I sought, among 12 crystals of space group C222, a crystal with a density of 8.6 g/cm³ within 0.2 g/cm³. The density was computed with PBE in VASP, one candidate at a time.

To guide the search, I use the mean atomic mass, which is known for all candidates and given below.

| candidate | mean atomic mass (u) |
|---|---|
| AlGa4InAs6 | 72.5 |
| NbMo2Ge6 | 80.1 |
| Ge2SnO6 | 40.0 |
| W2MoSi6 | 70.2 |
| Fe2SeS | 55.7 |
| W2MoGe6 | 99.9 |
| TiCr2Si6 | 35.6 |
| Al8Cu2PtRh | 53.4 |
| GePb2O6 | 64.8 |
| CuPdSn8 | 112.0 |
| Si2SnO6 | 30.1 |
| Ga6P5N | 48.9 |

Among crystals of space group C222, a higher mean atomic mass has mostly gone together with a higher density in earlier results, and I let this guide my choice.

The search starts with Si2SnO6. Its density is 3.0 g/cm³. As the value is too low, I went on to NbMo2Ge6, whose mean atomic mass of 80.1 u is higher. The calculation gives 8.4 g/cm³. I stop here, since this crystal meets the target of 8.6 g/cm³.